Matching a wanted density among crystals that contain antimony

We look among 14 crystals that contain antimony for a density of 3.72 g/cm³, within 0.08 g/cm³. The density is computed for a single candidate at a time, using PET-OMat-S in UPET.

The table below gives the mean atomic mass of each candidate, which is known in advance.

<table>
<tr><th>candidate</th><th>structure</th><th>mean atomic mass (u)</th></tr>
<tr><td>MgZn5Sb4</td><td>P-42m</td><td>83.82</td></tr>
<tr><td>NaSb</td><td>NiAs type</td><td>72.38</td></tr>
<tr><td>Ga5Sb4As</td><td>R3m</td><td>91.06</td></tr>
<tr><td>Li6SbPTe8</td><td>Amm2</td><td>75.95</td></tr>
<tr><td>In6Sb5As</td><td>Cm</td><td>114.39</td></tr>
<tr><td>Al5In3Sb4As2P2</td><td>Cm</td><td>73.64</td></tr>
<tr><td>Ga3InSb3As</td><td>P3m1</td><td>95.52</td></tr>
<tr><td>MgAgSb</td><td>P4/nmm</td><td>84.64</td></tr>
<tr><td>Zr3Ta3Sb2</td><td>Pmm2</td><td>132.51</td></tr>
<tr><td>Al2Ga2Sb3As</td><td>Pm</td><td>79.20</td></tr>
<tr><td>Sn3Sb2</td><td>Pn-3m</td><td>119.93</td></tr>
<tr><td>Ga2In2Sb3As</td><td>Pmm2</td><td>101.16</td></tr>
<tr><td>Al2Ga2SbAs3</td><td>Cm</td><td>67.49</td></tr>
<tr><td>Al3BSbAs2P</td><td>Amm2</td><td>49.29</td></tr>
</table>

Earlier results give a useful hint, at least for crystals that contain antimony. The mean atomic masses and densities mostly move together. So a candidate with a higher mean atomic mass likely has a higher density.

For Ga5Sb4As, the first candidate, the density is 5.25 g/cm³.

The result is above the target. We turn to a crystal with a lower mean atomic mass: NaSb, at 72.38 u. Its result is 4.08 g/cm³.

A linear estimate puts the ideal mean atomic mass at about 66.63 u. Among those left, Al2Ga2SbAs3 is nearest with 67.49 u. It gives 4.46 g/cm³.

This goes the wrong way. Al2Ga2SbAs3 did not follow the trend, which shows that the mean atomic mass alone does not decide. We continue. To bring the value down, we need a lower mean atomic mass. Al3BSbAs2P has 49.29 u and gives 3.77 g/cm³.

That is close enough to 3.72 g/cm³. The search among the crystals ends here.